## Which of the crystals of space group R-3m has the required Young's modulus

Which of 12 crystals of space group R-3m has a Young's modulus of 95.04 GPa, within 10.00 GPa? We calculated the Young's modulus for one candidate at a time with PET-MAD-S 1.6 in UPET. Previous calculations provide the mean nearest-neighbour distance for every candidate, listed below.

| candidate | mean nearest-neighbour distance (Å) |
|---|---|
| MgPbS2 | 2.74 |
| CdSn2As2 | 2.79 |
| Zr2Nb2C3N | 2.26 |
| Cd2NF | 2.38 |
| PtPb3S8 | 2.52 |
| Li2HCl | 2.32 |
| Zn6Bi3As | 2.62 |
| ScVC2 | 2.15 |
| Li4CdP2 | 2.49 |
| GaAs | 2.45 |
| ZrTa4C5 | 2.24 |
| YTaC2 | 2.32 |

Earlier results for crystals of space group R-3m suggest that the Young's modulus is mostly lower where the mean nearest-neighbour distance is larger, and the search uses this as a guide.

For ScVC2, the first candidate, the Young's modulus is 407.10 GPa. The result is above the target, so we moved to PtPb3S8, whose mean nearest-neighbour distance is larger at 2.52 Å. It gives 53.98 GPa. From the last two runs, a linear estimate points to a mean nearest-neighbour distance of about 2.48 Å. Li4CdP2, with 2.49 Å, is closest among the rest and yields 57.20 GPa. The result is below the target, so we moved to GaAs, whose mean nearest-neighbour distance is smaller at 2.45 Å. It gives 93.43 GPa. This is the crystal sought, so the search ends here.